**The biaxial strain in its plane at which WS2 (single layer) reaches a target maximum zone-centre phonon frequency without LO shift**

The question here is which biaxial strain in its plane sets the maximum zone-centre phonon frequency without LO shift of WS2 (single layer) to 427.8 cm⁻¹, within 0.8 cm⁻¹, and we answer it with LDA calculations in Quantum ESPRESSO 7.5. Calculations are possible at 0, +0.75, +1.5 and +3 % and at no intermediate or further settings.

The first run, at 0 %, gives 443.3 cm⁻¹. A first result above the target at the outermost setting leaves only one direction open. The search therefore turns to +0.75 % and finds 439.6 cm⁻¹. Drawing a straight line through the last two results, we expect the target at about +3.14 %. The nearest setting, +3 %, yields 427.7 cm⁻¹. This lies within the tolerance of the target, so the search ends.